Using VASP 6.6.1 with PBEsol, we screen 10 crystals of three elements one by one for a density of 6.795 g/cm³ within 0.500 g/cm³. For guidance, the mean atomic mass of each candidate is listed:

```
candidate	structure	mean atomic mass (u)
In2BiP	R3m	117.40
TaWMo2	Heusler	139.17
CaZrAl8	C2/m	34.72
ZnPb5Te6	C2/m	155.58
InBiTe	P3m1	150.47
Pb2HN	R-3m	107.35
FeAuPt2	P4/mmm	160.74
HfMoS5	I4mm	62.11
Sc2Ni2Sn	P4/mbm	65.20
Co3Pt2Si10	I4/mmm	56.52
```

Among crystals of three elements, a higher mean atomic mass has mostly gone with a higher density in earlier results, and this guides the search.

The first candidate, ZnPb5Te6, gives 8.186 g/cm³.

The value is too high. TaWMo2, with a lower mean atomic mass (139.17 u), gives 14.537 g/cm³.

Against the rule of thumb, the value for TaWMo2 moved away from the target. The mean atomic mass is therefore only a partial guide, and the search proceeds. Since the value lies above the target, we turn to HfMoS5, whose mean atomic mass is lower at 62.11 u. It gives 3.031 g/cm³.

The value is too low. Pb2HN, with a higher mean atomic mass (107.35 u), gives 10.588 g/cm³.

To lower the result, the next candidate has a lower mean atomic mass: Sc2Ni2Sn at 65.20 u, yielding 6.570 g/cm³.

This crystal meets the target of 6.795 g/cm³, ending the search after five runs.